Finding the biaxial strain in the (010) plane that gives HfTi3Si4 (Pmmm) a chosen volume per atom

Our task is to find the biaxial strain in the (010) plane at which HfTi3Si4 (Pmmm) has a volume per atom of 14.807 Å³, within 0.010 Å³. Calculations with PBEsol, run in VASP 6.6.1, will answer it. We can carry out runs at -1, -0.5, 0, +0.5 and +1 % and at no other settings.

Our first calculation is made at -1 %. It gives 14.741 Å³. So far the value is too low. Physics gives a clear hint here: stretching a crystal usually gives it more volume. Following that hint, we move to 0 % and obtain 14.868 Å³. A linear estimate from the last two runs puts the target near -0.48 %. The nearest setting we can use is -0.5 %, and it gives 14.807 Å³. The search is finished, since this value is close enough to 14.807 Å³. It took three runs.